# Finding a crystal with a given density among crystals of three elements

Among 12 crystals of three elements, we looked for a crystal whose density came to 7.711 g/cm³, to within 0.200 g/cm³, running SevenNet-0 in SevenNet for one candidate at a time. We already had the mean atomic mass for each candidate, as the table below shows.

```
candidate	structure	mean atomic mass (u)
TiSiO4	Pmn2_1	23
HgPb3Te4	R3m	167
Hf2CN	P4/mmm	96
Co2NiSn6	P-3m1	99
HgCdTe2	Pmc2_1	142
KAgF3	I4/mcm	41
MoTeO6	P4/mmm	40
ZrSi3O8	P2/m	25
LuTaS4	P-4m2	81
ZrHfO4	P2_1	56
Pb2SeS	Pmm2	131
YScO3	cubic perovskite	36
```

The choice was guided by earlier results for crystals of three elements, where those with a higher mean atomic mass mostly also had a higher density.

Our first calculation was for KAgF3 and gave a density of 4.010 g/cm³. The value was too low. Next came Co2NiSn6, a crystal with a higher mean atomic mass (99 u), and it gave 8.041 g/cm³. From the last two results, a straight line gave about 94 u as the mean atomic mass to aim for. Among the remaining crystals Hf2CN was closest, at 96 u, and it gave 13.141 g/cm³. Against the rule, Hf2CN ended up further from the target, a reminder that mean atomic mass was not everything. We carried on. To bring the value down, the next pick had a lower mean atomic mass. It was ZrHfO4, whose mean atomic mass was 56 u, and the result was 7.751 g/cm³. That result met the target, and we were done after four runs.